We are looking among 13 crystals of space group P4/mmm for one with a transverse speed of sound of 1.9 km/s, give or take 0.1 km/s. Each candidate is calculated separately with PET-OMat-S in UPET 0.3.1. For each candidate, the mean nearest-neighbour distance is already known from earlier calculations, as listed here.

```
candidate,mean nearest-neighbour distance (Å)
K2NbSbO6,2.185
GaTlSeS,2.790
Ga2Co,2.506
MgHf2IN3,2.293
NbAlCN,2.184
NbCo6Mo,2.526
Cu7Ir,2.561
Cd3SnTe2S2,2.879
TaCo6Mo,2.522
InCu2Au,2.774
TaWCN,2.185
FeNi2Mo,2.534
Ni2AuSn,2.707
```

Earlier results for crystals of space group P4/mmm show that those with a larger mean nearest-neighbour distance mostly have a lower transverse speed of sound. We use this to choose the next candidate.

Starting with MgHf2IN3, we get 2.6 km/s. That is too high, so the next pick has a larger mean nearest-neighbour distance: Ga2Co, at 2.506 Å. It gives 2.7 km/s. Ga2Co went the wrong way despite its mean nearest-neighbour distance. So mean nearest-neighbour distance alone does not decide it, and the search goes on. Since that is too high, we choose Ni2AuSn, with a larger mean nearest-neighbour distance of 2.707 Å, and obtain 1.9 km/s. This is the crystal we were after, found after three runs.